Calculations with PBE in CP2K 2026.2 are used to determine the pressure at which LiCuCl2 (R-3m) reaches a lattice parameter c of 16.5901 Å, allowing a deviation of 0.0500 Å. Calculations are available only at 0, 3, 6, 9 and 12 GPa, so the answer can be given only in terms of these settings.

At 3 GPa, the initial run produces 17.2453 Å. The value obtained so far is too high, and since pressure usually shortens the lattice parameters, the next run was placed at 6 GPa, which gave 16.9724 Å. A straight line through the last two runs reaches the target at about 10.2 GPa. The nearest available setting is 9 GPa, which gives 16.7504 Å. From a straight line through the last two results, the target should be reached at about 11.2 GPa, and the run at the nearest available setting, 12 GPa, yields 16.5770 Å. The result is thus within the tolerance, which concludes the search after four runs.